To find which of 13 films with (11-20) faces reaches an ionisation energy of 5.9 eV within 0.1 eV, candidates are calculated in turn with revPBE+D3(BJ) in VASP 6.6.1. All crystals were first relaxed with PBE, and the calculations were then performed on the relaxed structures.

Previous calculations supply the band gap of all candidates, as shown in the table below.

```
candidate          crystal structure             film  band gap (eV)
Cd2SeS(11-20)                   P3m1            8.6 Å          1.792
In2SbP(11-20)                    R3m            8.9 Å          0.914
Ge3Sn(11-20)                     R3m  8.5 Å, H-capped          0.718
GaAlAs2(11-20)                   R3m           12.2 Å          1.040
GaIn2SbAs2(11-20)               P3m1            4.4 Å          1.347
MgCdSeS(11-20)                   R3m            8.4 Å          2.272
CaAl2Ge2(11-20)                P-3m1            8.4 Å          0.369
MgZnSeS(11-20)                  P3m1            8.1 Å          2.702
AlBAs2(11-20)                    R3m            7.4 Å          0.740
Zn2SeS(11-20)                    R3m            7.9 Å          2.217
AlGaInAs3(11-20)                P3m1            8.3 Å          1.218
AlGaCu2O4(11-20)               P-3m1            7.4 Å          0.911
AlInAs2(11-20)                   R3m            8.4 Å          1.289
```

Previous work on films with (11-20) faces indicates that a larger band gap usually accompanies a higher ionisation energy. This relation helps decide which candidate to try next.

1. The first calculation, for AlInAs2(11-20), yields an ionisation energy of 5.1 eV.
2. The result lies below the target, so the next choice is Zn2SeS(11-20), with a larger band gap of 2.217 eV. This gives 5.8 eV.

That value is close enough to the target of 5.9 eV, so this crystal is the one sought.